**Finding the share of P replaced by As that gives MgSiP2 (I-42d) a target volume per atom**

Runs with PBEsol in the unnamed plane-wave code are to find the share of P replaced by As at which the volume per atom of MgSiP2 (I-42d) is 23.365 Å³, within 0.100 Å³. Choice of setting is restricted to 0, 25, 50, 75 and 100 %.

Start at 75 %, giving 22.610 Å³. The value is below target. One run does not show which way to go, so 25 % is tried next, giving 21.313 Å³. The last step moved away from the target, so 100 %, on the other side, is tried. It gives 23.298 Å³. That meets the target of 23.365 Å³ within tolerance after three runs. Search complete.